We look for a crystal with a change in volume per atom of −1.86 %, give or take 0.10 %, among 13 point defects in crystals that contain antimony. The calculations use rVV10 in the unnamed plane-wave code and are done for one candidate at a time.

The table below lists the distance to the site's neighbours for each candidate, taken from earlier calculations.

| candidate | crystal structure | defect | mean distance to neighbours (Å) |
|---|---|---|---|
| Sn2Sb2Te4S | P-3m1 | Pb-doped, cell of 36 atoms | 3.24 |
| BiSb5Te6Se3 | Cm | Cd-doped, cell of 30 atoms | 3.02 |
| SnSb2Te2Se2 | R3m | 12.5% Pb | 3.01 |
| SnSb2Te4 | R-3m | Bi-doped, cell of 28 atoms | 3.21 |
| BiSbAs2O8 | Pm | Si-doped, cell of 36 atoms | 1.65 |
| NbSbS4 | P-6m2 | 25% Ge | 2.54 |
| Sb8Se3 | R-3m | S-doped, cell of 33 atoms | 2.77 |
| GeSb2Te3S | R3m | Au-doped, cell of 28 atoms | 2.70 |
| Sb2TeSe2 | R3m | Cl-doped, cell of 35 atoms | 3.16 |
| Sc2GeSb2Te7 | P3m1 | As-doped, cell of 36 atoms | 2.68 |
| SbTe | P-3m1 | Bi-doped, cell of 48 atoms | 3.20 |
| Bi4Sb2Te8S | C2/m | Ge-doped, cell of 30 atoms | 3.09 |
| Sb2S3 | Pnma | Pb-doped, cell of 40 atoms | 2.88 |

We can be guided by a trend seen before in point defects in crystals that contain antimony: those with a larger distance to the site's neighbours mostly have a larger change in volume per atom.

The first candidate is Pb-doped Sn2Sb2Te4S, and its change in volume per atom comes out as −0.08 %. The result is above the target. The next candidate should have a smaller distance to the site's neighbours, so we take NbSbS4 with 25% Ge (2.54 Å) and obtain −2.76 %. The linear estimate from the last two results is a distance to the site's neighbours of about 2.78 Å. We take S-doped Sb8Se3, whose distance to the site's neighbours of 2.77 Å is nearest, and obtain −0.56 %. From a straight line through the last two results we estimate a distance to the site's neighbours of 2.63 Å. The nearest candidate left is As-doped Sc2GeSb2Te7, with 2.68 Å, giving −1.79 %. That matches the target of −1.86 %, and the search is complete.